## Tuning the density of ZnSe (wurtzite) through the biaxial strain in the (0001) plane

The question is at which biaxial strain in the (0001) plane the density of ZnSe (wurtzite) reaches 5.32 g/cm³, within 0.02 g/cm³. It is answered by Stillinger-Weber calculations in LAMMPS. Runs can be performed at the following settings only: -3, -1.5, 0, +1.5 and +3 %.

The search is started at 0 %, where 5.26 g/cm³ results.

It is known that stretching a crystal usually lowers its density. With the current value too low, the search was therefore moved to -1.5 %, which gave 5.36 g/cm³. A setting that meets the tolerance was not found. The results at -1.5 % and 0 %, which are neighbours among the available settings, lie on either side of 5.32 g/cm³, and the one at -1.5 % is closest, with 5.36 g/cm³. By linear interpolation, 5.32 g/cm³ would be reached at about -0.9 %.